Which of these 11 crystals of space group P2_1/c reaches a band gap of 0.43 eV, within 0.10 eV? Candidates are calculated singly with PBEsol in VASP 6.6.1.

Start from mean nearest-neighbour distance, known for each candidate from earlier calculations.

```
candidate  mean nearest-neighbour distance (Å)
GeSnSe4                                 2.5658
LaYAl2O6                                1.8563
NiHgO2                                  1.9091
CaLa2SnO6                               2.1564
BeAgN                                   1.8286
Sn2As2O7                                1.7744
Zn3P2O8                                 1.6405
LiCO2                                   1.4476
Ni2P2O7                                 1.6226
RhBi2                                   2.6961
PdPtTe4                                 2.7054
```

Guide: in earlier results for crystals of space group P2_1/c, the band gap is mostly smaller where the mean nearest-neighbour distance is larger. Candidate 1 is BeAgN, which gives 1.10 eV. The result is above the target, so we move to a larger mean nearest-neighbour distance and take NiHgO2, at 1.9091 Å. Result: 0.43 eV. This is the crystal sought, found after two runs.